Required share of K replaced by Na for a target volume per atom in K2Te (antifluorite)

For K2Te (antifluorite), which share of K replaced by Na gives a volume per atom of 41.91 Å³ within 0.70 Å³? Calculations with SCAN in VASP 6.6.1 answer this. We can run at 0, 25, 50, 75 and 100 % and at no other setting.

The first run is at 0 %. It gives 45.36 Å³. Too high on the first run, which used an end setting. The remaining settings all lie on one side. Next: 25 %. Result: 42.05 Å³. This falls within the tolerance, and the search is done.